### The biaxial strain in the (001) plane needed for a chosen in-plane stress in Ag3Sn (Pmmn)

The question is at which biaxial strain in the (001) plane the in-plane stress of Ag3Sn (Pmmn) reaches 0.883 GPa, within 0.100 GPa. We answer it with PET-OMAD-S calculations in UPET. Any run has to use one of -1.6, -0.8, +0.8 and +1.6 %. Settings in between are not available.

The first run, at +0.8 %, gives 0.582 GPa. The current value is too low, and more stretching needs more tensile stress. So the next run uses +1.6 %. The result is 1.305 GPa. Between +0.8 % and +1.6 %, which are neighbours, the result passes through 0.883 GPa. Still, neither run is within the tolerance. We report +0.8 % as the closest, at 0.582 GPa. A straight line between the two points gives about +1.13 % for the target.